### Screening crystals of space group P-3m1 by basal-plane phonon-limited resistivity at 300 K

The question: which of 16 crystals of space group P-3m1 has a basal-plane phonon-limited resistivity at 300 K of 14.5 μΩ cm, within 1.0 μΩ cm? The basal-plane phonon-limited resistivity at 300 K is calculated with PBEsol in the unnamed plane-wave code, for one candidate at a time. From earlier calculations we have the Drude plasma energy of all candidates. The table lists them.

```
candidate	Drude plasma energy (eV)
WMoC2	4.22
PdPtTe4	5.23
Ga3Ni2	5.51
Ta2W	7.24
Hf2TiSi3	2.54
TaNb2C3	7.17
Al2Ni	6.28
TiAl	4.37
CuRh	6.19
AgPdSn2	7.01
Ag2AuSb	7.74
HfTa2C3	6.21
CuAgSn2	7.47
Ti2TaC2N	6.32
Hf2TiN3	7.29
Zr2PC	3.70
```

For crystals of space group P-3m1, earlier results link Drude plasma energy and basal-plane phonon-limited resistivity at 300 K. Where the Drude plasma energy is higher, the basal-plane phonon-limited resistivity at 300 K is mostly lower. That steers the search.

The first candidate is AgPdSn2. Its basal-plane phonon-limited resistivity at 300 K comes out at 10.1 μΩ cm.

Too low. The next candidate should have a lower Drude plasma energy. We take Ti2TaC2N (6.32 eV), which gives 14.9 μΩ cm.

That matches 14.5 μΩ cm. The search ends after two runs.